We search 12 sheets that contain selenium for an electron affinity of 3.84 eV within 0.06 eV, running HSEsol in VASP on one candidate after another. We relax all structures with PBE+D3(BJ) before these calculations.

Earlier calculations give the band gap of each candidate, as listed below.

| candidate | form | band gap (eV) |
|---|---|---|
| BiSbTeSe2 | 2 layers | 0.833 |
| WMoSe4 | single layer | 2.070 |
| HfSeS | 2 layers | 1.305 |
| SnSeS | 2 layers | 1.448 |
| MoSe2 | 4 layers | 1.330 |
| GaSe | 3 layers | 1.978 |
| PtSe2 | parallel, Se over a deeper Se | 0.629 |
| Al2SeS | single layer | 2.773 |
| ZrSe2 | 5 layers | 0.775 |
| WSe2 | single layer | 2.213 |
| HfSe2 | turned 180°, Se over a hollow | 1.156 |
| WSeS | 4 layers | 1.324 |

Earlier results show a trend within sheets that contain selenium. A larger band gap mostly comes with a smaller electron affinity, which points to the next candidate.

The search begins with SnSeS. Its electron affinity comes out at 5.09 eV. Too high. The next choice is Al2SeS, with a larger band gap of 2.773 eV, and it returns 3.88 eV. This crystal satisfies the target of 3.84 eV within the tolerance, and the search closes after two runs.